The question is at which shear strain between [0001] and [1-100] the mean nearest-neighbour distance of Ru2N (R-3m) reaches 2.070 Å, within 0.002 Å. I answered it with r2SCAN calculations in GPAW 26.7.0. The available settings for runs are 0, +1.8, +3.6 and +5.4 %, and no others.

Run one, at 0 %: 2.119 Å.

With the first run at the limit of the range giving a value that was too high, every remaining setting lies on one side of it. Next in line was +3.6 %, which gave 2.085 Å.

The last two runs give a linear estimate of about +5.2 %. The next run is at +5.4 %, the nearest setting, and gives 2.070 Å.

This lies within the tolerance of the target, which ends the search.